# The density of Ge (diamond) as a function of biaxial strain in the (111) plane

Target: a density of 4.90 g/cm³ for Ge (diamond), within 0.01 g/cm³. Setting: biaxial strain in the (111) plane. Method: PET-OMat-S in UPET 0.3.1. Calculations are available only at -1.6, -0.8, 0, +0.8 and +1.6 %.

The search begins at 0 %, with a result of 5.03 g/cm³. So far the value is too high. The next setting is +0.8 %, chosen because stretching a crystal usually lowers its density. It gives 4.96 g/cm³.

Drawing a straight line through the last two results points to about +1.49 %. At the nearest setting, +1.6 %, the result is 4.90 g/cm³. It matches the target of 4.90 g/cm³ within the tolerance. No further runs are needed.